Using HSEsol in VASP 6.6.1, we go through 12 films with (100) faces one by one, looking for an electron affinity of 3.8 eV within 0.1 eV. We took structures that had already been relaxed with r2SCAN.

Below is the band gap of each candidate, as found in earlier calculations.

```
candidate        crystal structure    film  band gap (eV)
Hf2N2O(100)                   C2/m  17.7 Å            3.0
HfSiSe(100)                 P4/nmm   7.2 Å            0.2
YSc2InN4(100)               I4/mmm   7.0 Å            1.9
GaIn2SbAs2(100)               Imm2   8.6 Å            1.6
Ag2HgSiTe4(100)              I-42m  12.6 Å            1.4
ScIn2N3(100)                Cmc2_1  16.0 Å            2.2
MgSb2O6(100)              P4_2/mnm   9.4 Å            3.4
Al4InSb4P(100)                 I-4  19.2 Å            1.1
Sr2TiSnO6(100)                I4/m   5.6 Å            4.5
AlIn2As3(100)                I-4m2   6.3 Å            0.9
BeO(100)                  P4_2/mnm  11.5 Å            7.2
GaIn4As5(100)                  I-4  14.2 Å            1.3
```

For films with (100) faces, earlier calculations suggest that the band gap and the electron affinity tend to move in opposite directions: a larger band gap mostly means a smaller electron affinity. That guides which candidate to try.

The first candidate is YSc2InN4(100), and its electron affinity comes out as 2.3 eV. Below the target. HfSiSe(100) has a smaller band gap, 0.2 eV, and gives 4.6 eV. A straight line through the last two results puts the target at a band gap of about 0.8 eV. Of the candidates left, AlIn2As3(100) comes nearest (0.9 eV), and it gives 4.6 eV. Being too high, this points towards a larger band gap. The candidate Ag2HgSiTe4(100), with a band gap of 1.4 eV, gives 4.5 eV. The result is too high, so the next band gap should be larger. GaIn2SbAs2(100) has 1.6 eV. It gives 3.7 eV. This crystal meets the requirement, which finishes the search after five runs.